Calculations with PET-MAD-S 1.6 in UPET are used to find, among 14 crystals of space group Pm-3m, one with a bulk modulus of 321.53 GPa within 8.00 GPa. Each calculation treats a single candidate. Values of the mean nearest-neighbour distance are available for every candidate from prior calculations. They are given in the table.

```
candidate,mean nearest-neighbour distance (Å)
SrCd3F8,2.36
La3ScN,2.78
GePb3Se4,3.04
Nb4C3N,2.24
TlAuPd2,2.83
NbW3C4,2.19
Y3InP4,2.83
Cu4Br3Cl,2.64
Y4PTe3,3.02
Sc3PbC,2.46
Ca3SbCl3,2.97
Ca3PCl3,2.84
Ca3AsCl3,2.87
CaPb3F8,2.45
```

Earlier results for crystals of space group Pm-3m show that those with a larger mean nearest-neighbour distance mostly have a lower bulk modulus. This guides the choice of the next candidate.

The first calculation, for TlAuPd2, yields a bulk modulus of 121.34 GPa. The value lies below the target. Choosing a smaller mean nearest-neighbour distance, the next candidate is NbW3C4 at 2.19 Å, giving 319.88 GPa. This crystal is therefore the one sought, and the search ends.